Which of the crystals that contain phosphorus has the wanted maximum zone-centre phonon frequency without LO shift

The target is a maximum zone-centre phonon frequency without LO shift of 495.6 cm⁻¹, within 10.0 cm⁻¹. The candidates are 10 crystals that contain phosphorus. They are calculated one after the other with r2SCAN in the unnamed plane-wave code. The volume per atom of every candidate has been calculated before. These values appear in the table.

\begin{tabular}{lrr}
\hline
candidate & structure & volume per atom (Å³) \\
\hline
B6Sb5P & P31m & 16.81 \\
ZrPdP2 & P4/nmm & 15.99 \\
AlP & wurtzite & 20.56 \\
In3Sb2P & Imm2 & 31.75 \\
AlIn3P4 & P-43m & 24.31 \\
Al4As3P & Amm2 & 22.27 \\
Cs4CdAsP & R3m & 47.11 \\
Sr3Si2P4 & C2/c & 25.14 \\
CuP2 & P2\_1/c & 15.97 \\
SiBPN4 & R3 & 11.72 \\
\hline
\end{tabular}

The choice is guided by earlier results. For crystals that contain phosphorus, a larger volume per atom mostly means a lower maximum zone-centre phonon frequency without LO shift.

The first candidate is AlIn3P4. Its maximum zone-centre phonon frequency without LO shift comes out at 393.9 cm⁻¹. This is too low. The next candidate should have a smaller volume per atom. AlP, at 20.56 Å³, gives 438.4 cm⁻¹. The last two results, joined by a straight line, suggest a volume per atom of about 15.74 Å³. Next is CuP2, whose volume per atom of 15.97 Å³ comes nearest. It gives 491.9 cm⁻¹. The result matches the target within the tolerance. The search ends with this crystal after three runs.